For InAs (wurtzite), I want the share of In replaced by Al that puts the lattice parameter c at 6.764 Å, within 0.020 Å. The runs use PET-OMat-S in UPET 0.3.1. I could only run the calculations at 0, 33.3, 66.7, 83.3 and 100 %.

Starting at 83.3 %, I get 6.718 Å. As the value is too low and one run leaves the direction open, my second run is at 33.3 %, with 6.980 Å. The runs at 33.3 % and 83.3 % lie on either side of the target, so I go to 66.7 % between them and obtain 6.800 Å. None of the available settings gives a result within the tolerance. The target of 6.764 Å sits between the values for 66.7 % and 83.3 %, which are neighbours. Of the two, 66.7 % is closer, at 6.800 Å. Drawing a straight line between them, I estimate the target at about 74 %.

The table below lists all runs described above, in the order I made them.

```
share replaced (%)  c (Å)
83.3                6.718
33.3                6.980
66.7                6.800
```